At what pressure does the volume per atom of Mo (bcc) come to 15.367 Å³, within 0.030 Å³? I answered this with spline MEAM calculations in LAMMPS. It should be said that runs could only be carried out at 0, 2.5, 5, 7.5 and 10 GPa, and no intermediate settings were considered.

A first run was made at 0 GPa, and the result is 15.889 Å³. It is known that pressure lowers the volume per atom. As the result up to this point was too high, this pointed towards 2.5 GPa, which gave 15.727 Å³.

A linear estimate based on the last two runs gives about 8.1 GPa. The nearest available setting is 7.5 GPa, and there the result is 15.441 Å³. The value moved towards the target without reaching it, so 10 GPa was tried next and gives 15.312 Å³. No setting gave a result within the tolerance. The target of 15.367 Å³ lies between the results for 7.5 GPa and 10 GPa, which are neighbouring settings, but neither is close enough. The nearer of the two is 10 GPa, with 15.312 Å³, and a straight line between the two results reaches the target at about 8.9 GPa.